At what biaxial strain in the (001) plane does Ta2NbN3 (Cm) reach an in-plane stress of −15.5 GPa, within 1.0 GPa? To find out, I run calculations with PBE in SIESTA 5.4.2. Runs are possible only at the following settings: -2, -1, +1 and +2 %.

Starting at +1 %, the calculation gives 6.7 GPa. So far the result is too high. It is known that more stretching needs more tensile stress. That points to −1 % as the next setting, and it gives −7.4 GPa. From the last two runs, a linear estimate gives −2.1 %. The closest setting available is −2 %, and it gives −15.3 GPa. The result is within the tolerance, so no further runs are needed. The search took three runs in total.